Here we search 11 crystals that contain zinc for one with an effective electron mass of 0.189 mₑ, with a tolerance of 0.008 mₑ. Each step is an r2SCAN calculation in VASP for a single candidate. The geometry of each crystal comes from an earlier relaxation with PBEsol, a separate method.

From earlier calculations, we already know the minimum direct gap of each candidate. They are listed here.

| candidate | structure | minimum direct gap (eV) |
|---|---|---|
| Mg2ZnCdO4 | Pmm2 | 2.8 |
| ZnIn2Te2Se2 | C2 | 1.1 |
| Zn3CdTe4 | P3m1 | 1.5 |
| ZnSiO3 | C2/m | 3.5 |
| ZnO | wurtzite | 1.2 |
| MgZnSe2 | Cm | 2.5 |
| Na2ZnSiO4 | C222_1 | 4.0 |
| Mg5ZnO6 | Cmmm | 4.7 |
| HfZn2SnO6 | R3 | 3.3 |
| ZnAlGaO4 | R3m | 2.5 |
| Zn3AuSbO6 | R-3c | 0.4 |

For crystals that contain zinc, earlier results suggest that a larger minimum direct gap usually goes with a larger effective electron mass. This helps us decide which candidate to try.

Our first calculation is for Mg2ZnCdO4, with a result of 0.274 mₑ. We are above the target, so we go to ZnO, whose minimum direct gap of 1.2 eV is smaller. This gives 0.189 mₑ. This is within the tolerance of the target, so this crystal is the one we were looking for.